### A search through crystals that contain oxygen for a wanted density

The question in this part is which of 11 crystals that contain oxygen has a density of 4.303 g/cm³, within 0.200 g/cm³, where the density is calculated for one candidate at a time with LDA in VASP 6.6.1. The following table gives the mean atomic mass of each candidate, which was known before the search.

| candidate | mean atomic mass (u) |
|---|---|
| Hf3SnO8 (P-43m) | 65.18 |
| Ga2CO (P3m1) | 41.86 |
| BaZr2PbO6 (Amm2) | 62.30 |
| HfSi2GeN4O2 (P1) | 39.53 |
| SiGePb2O8 (C2/m) | 53.59 |
| BaFeO3 (cubic perovskite) | 48.23 |
| MgV2CdO7 (C2) | 31.87 |
| Ba2ZrTiO6 (P4mm) | 50.97 |
| PbTiO3 (R3m) | 60.61 |
| FeNi3Ag2O8 (R-3m) | 41.12 |
| PbO (P4/nmm) | 111.60 |

Since earlier results for crystals that contain oxygen show that a higher mean atomic mass generally comes with a higher density, this was used as a guide in the search.

1. I started with Ba2ZrTiO6, and its density comes out as 6.312 g/cm³.
2. Because the last result is too high, MgV2CdO7 was taken next, as its mean atomic mass of 31.87 u is lower, and the calculation gives 4.221 g/cm³.

This is close enough to the target of 4.303 g/cm³, so this crystal is the one that was sought, found after two runs.